Finding the strain along [110] under uniaxial stress that gives SiO2 (rutile) a target band gap

This section finds the strain along [110] under uniaxial stress that gives SiO2 (rutile) a band gap of 4.768 eV. The tolerance is 0.010 eV. PBE calculations in GPAW 26.7.0 are used. Calculations can be done at -1.2, 0, +1.2 and +2.4 % only.

At 0 %, the first run gives 4.867 eV. The value is too high, and the direction is not yet known. A run at -1.2 % gives 4.964 eV.

Drawing a straight line through the last two results gives about +1.2 %. At +1.2 %, the nearest setting, the result is 4.767 eV. The result meets the target of 4.768 eV within the tolerance. The search ends after three runs.